Aim: to find the pressure at which the volume per atom of ReSnSeS3 (P3m1) reaches 21.50 Å³, within 0.04 Å³. Method: rVV10 calculations in the unnamed plane-wave code. Only the settings 0, 0.5, 1 and 1.5 GPa are available for the calculations.

The first run is made at 1.5 GPa and gives 21.29 Å³.

The current result is too low. It is known that pressure lowers the volume per atom, so the search moves to 0.5 GPa, where the value is 21.77 Å³.

Drawing a straight line through the two latest results puts the target near 1.06 GPa, so the next run is at 1 GPa. It gives 21.51 Å³.

This meets the target of 21.50 Å³ within the tolerance, and the search stops here.